I looked for a crystal among 8 crystals of the CsCl type with an elastic constant C12 of 143 GPa, give or take 3 GPa. Each candidate was calculated in turn with HSE06 in the unnamed plane-wave code.

Earlier calculations already give the volume per atom for all candidates. Here they are:

| candidate | volume per atom (Å³) |
|---|---|
| CdPd | 17.177 |
| AlFe | 11.425 |
| VMo | 14.067 |
| AlPd | 14.217 |
| ScCo | 14.870 |
| FeSn | 14.540 |
| GaPd | 14.697 |
| CuPd | 13.527 |

I chose the next candidate using a trend from earlier results for crystals of the CsCl type: where the volume per atom is larger, the elastic constant C12 is mostly lower.

1. I began with GaPd and got 131 GPa.
2. To bring the value up I chose FeSn, with a smaller volume per atom (14.540 Å³). It gives 93 GPa.
3. FeSn did not follow the rule of thumb and moved away from the target, so volume per atom alone does not decide it. The search goes on. To bring the value up I chose VMo, with a smaller volume per atom (14.067 Å³). It gives 169 GPa.
4. Drawing a straight line through the last two results points to a volume per atom near 14.229 Å³. I ran AlPd, with 14.217 Å³, and got 144 GPa.

That matches the target of 143 GPa within the tolerance, so this crystal is the one, found after four runs.